The pressure at which KF (rock salt) attains a prescribed band gap

We search for the pressure that gives KF (rock salt) a band gap of 8.52 eV within 0.06 eV. The band gap is calculated with HSE06@PBE in GPAW. The structures were not relaxed with the method used here but with r2SCAN. Only the settings 0, 2.5, 5, 7.5 and 10 GPa are available for calculation.

At 0 GPa, the first run yields 8.39 eV. At the starting setting, which lies at one end of the range, the value came out too low. All remaining candidates lie on one side of this setting. Of these, 5 GPa was run next. Its result is 8.98 eV.

The target is bracketed by the runs at 0 GPa and 5 GPa. The run at 2.5 GPa yields 8.69 eV. Between 0 GPa and 2.5 GPa there is no further setting to try. The results for these two settings enclose the target of 8.52 eV. Neither is close enough to it. The best available choice is 0 GPa, which gives 8.39 eV. A linear estimate puts the target at about 1.1 GPa.